**Target minimum direct gap of Ga4In4Se7S (P3m1): search over the biaxial strain in the (0001) plane**

The aim is to find the biaxial strain in the (0001) plane at which the minimum direct gap of Ga4In4Se7S (P3m1) reaches 0.696 eV within 0.030 eV. Each run uses r2SCAN+D3(BJ) in GPAW. Only the settings -1.5, -0.75, 0, +0.75 and +1.5 % are available for calculation.

Run 1 is at 0 % and gives 0.956 eV. The result is above the target. A second run at +1.5 % is needed to find the direction. It gives 0.690 eV. This result matches the target of 0.696 eV within the tolerance. The search ends here, after two runs. Exactly 0.696 eV corresponds to about +1.466 % when interpolated between the runs.